Out of 12 crystals that contain titanium, we want one whose maximum zone-centre phonon frequency without LO shift comes to 661.4 cm⁻¹, with a tolerance of 20.0 cm⁻¹. The maximum zone-centre phonon frequency without LO shift is computed with MACE-MPA-0 in MACE, one candidate after another.

For each candidate, the mean nearest-neighbour distance is known from previous calculations:

| candidate | mean nearest-neighbour distance (Å) |
|---|---|
| TiCo6Si3Ge3 (P3m1) | 2.392 |
| Sc2TiSbO6 (R3) | 2.043 |
| Ti5Ru3 (P4/mmm) | 2.646 |
| TiGeO3 (R-3) | 1.940 |
| TiSnPbC (Pmm2) | 2.359 |
| CeTi2Si2Sb (P4mm) | 2.736 |
| TiTaSiGe (Pmmm) | 2.605 |
| Ti3Cu (Cu3Au type) | 2.804 |
| Ti2NbVO8 (Cmm2) | 1.935 |
| ZrHfTi2Se8 (Pm) | 2.647 |
| TiMo2 (CdI2 type) | 2.712 |
| Ti2Mo2SiGe (P4mm) | 2.594 |

Among crystals that contain titanium, a larger mean nearest-neighbour distance mostly goes with a lower maximum zone-centre phonon frequency without LO shift, according to earlier results. That helps us decide which candidate to try.

We start with TiSnPbC, which gives 485.0 cm⁻¹. Since the result is too low, the next candidate should have a smaller mean nearest-neighbour distance. We take Sc2TiSbO6 (2.043 Å) and get 569.3 cm⁻¹. The value is below the target, so we go to a smaller mean nearest-neighbour distance. Ti2NbVO8, with 1.935 Å, gives 762.6 cm⁻¹. Drawing a straight line through the last two points, we expect the target near a mean nearest-neighbour distance of 1.992 Å. We pick TiGeO3 (1.940 Å), the nearest remaining, and get 654.5 cm⁻¹. TiGeO3 meets the target with 654.5 cm⁻¹, after four runs.